We want to find the biaxial strain in the (001) plane at which ScVSi2 (Pmn2_1) has an in-plane stress of 4.756 GPa, to within 0.600 GPa, using PET-MAD-S 1.6 in UPET 0.3.1. Because runs can only be done at -2, -1, +1 and +2 %, the question has to be settled at one of these settings.

The first run, at -2 %, gives -6.027 GPa. Our current value is too low. Physics points the way here: more stretching needs more tensile stress. Following that, we moved to -1 % and obtained -2.933 GPa. That moved in the right direction without reaching the target, so we continue to +1 % and get 2.707 GPa. The linear estimate from the last two runs is about +1.7 %. The closest setting we can use is +2 %, which yields 5.138 GPa. At +2 % we obtain 5.138 GPa, close enough to 4.756 GPa, and the search stops after four runs.